Which of 12 crystals of space group Pmn2_1 has a longitudinal speed of sound of 3.18 km/s, within 0.20 km/s? We calculate the longitudinal speed of sound with PBEsol in the unnamed code, one candidate at a time. Earlier calculations give us a starting point: the volume per atom of each candidate, shown in the table below.

```
candidate   volume per atom (Å³)
CsRbPb2Br6                35.669
CsRbPb2I6                 42.811
CsRbPb2Cl6                31.434
In2SeS                    24.445
TiVO4                     10.869
PtSnSb                    23.125
VWC                       11.433
ZnBi2O6                   13.351
PdPtSi2                   14.713
ZnAg2SnS4                 22.243
TiWO5                     13.067
RuTeSe                    20.221
```

Among crystals of space group Pmn2_1, a larger volume per atom usually goes with a lower longitudinal speed of sound, according to earlier results. This helps us decide which candidate to try next.

The first candidate is CsRbPb2Cl6, and its longitudinal speed of sound comes out at 2.49 km/s.

Too low. The next candidate should have a smaller volume per atom, so we pick In2SeS, with 24.445 Å³, and get 3.17 km/s.

That makes this crystal the one we wanted, and the search is done.